Finding the pressure that gives CeCu2Si2 (I4/mmm) a chosen lattice parameter a

At what pressure does the lattice parameter a of CeCu2Si2 (I4/mmm) come to 3.9544 Å, within 0.0050 Å? Calculations with PBEsol in VASP answer this. The available settings are limited to 0, 4, 8 and 12 GPa.

The first run, at 0 GPa, gives 4.0329 Å. Our current value is too high, and pressure usually shortens the lattice parameters. The search therefore moves to 4 GPa, which gives 3.9927 Å.

A straight line through the last two runs reaches the target at about 7.8 GPa. The nearest setting available is 8 GPa, which gives 3.9570 Å. The result is close enough to the target, so we are done after three runs.